The question is at which biaxial strain in the (001) plane the strain normal to the plane of KNaBr2F8 (I422) reaches 1.1 %, within 0.2 %. This can be answered with calculations using PBE in GPAW 26.7.0. Runs can be set up at -3, -1.5, +1.5 and +3 %, but not at any setting other than these.

The first run, at -3 %, gives 2.3 %.

So far the result is too high, and because a crystal that is stretched in a plane usually gets thinner across it, the search moves to -1.5 %. That run gives 1.1 %.

That is within tolerance of the target, so the search stops here.